**Locating the wanted formation energy among crystals of four elements**

Task: find which of 10 crystals of four elements has a formation energy of -0.3232 eV/atom, within 0.0600 eV/atom. The formation energy is calculated for one candidate at a time with PBEsol in Quantum ESPRESSO 7.5.

Known mean atomic mass for all candidates:

\begin{tabular}{lr}
\hline
candidate & mean atomic mass (u) \\
\hline
AuW2SbO8 (P2) & 68 \\
ZnIrRuSn (P4mm) & 119 \\
GaIn3As3N (Pmm2) & 82 \\
ZnCu2GeS4 (Aem2) & 49 \\
Cd2Hg2TeSe3 (P3m1) & 124 \\
TaIr6SiGe (P-6) & 159 \\
Al2GaBiAs2 (I-4m2) & 80 \\
Al2InAsP2 (Imm2) & 51 \\
MgTaNbO6 (P-42\_1m) & 44 \\
Ga2B2Sb3P (R3m) & 70 \\
\hline
\end{tabular}

In earlier results on crystals of four elements, mean atomic masses and formation energies mostly rise together, a higher mean atomic mass going with a higher formation energy. The search relies on this. First, ZnCu2GeS4 is calculated. Its formation energy is -0.4855 eV/atom. To raise the result, Al2InAsP2 is tried, with a higher mean atomic mass of 51 u. It gives -0.4067 eV/atom. Since the value is too low, the next candidate is AuW2SbO8, whose mean atomic mass is higher (68 u). Result: -1.6212 eV/atom. The result for AuW2SbO8 moved away from the target, against the rule of thumb, so mean atomic mass is not all that counts. The search continues. Next, with a higher mean atomic mass: Cd2Hg2TeSe3 (124 u), giving -0.3271 eV/atom. The search stops here, since this crystal matches -0.3232 eV/atom.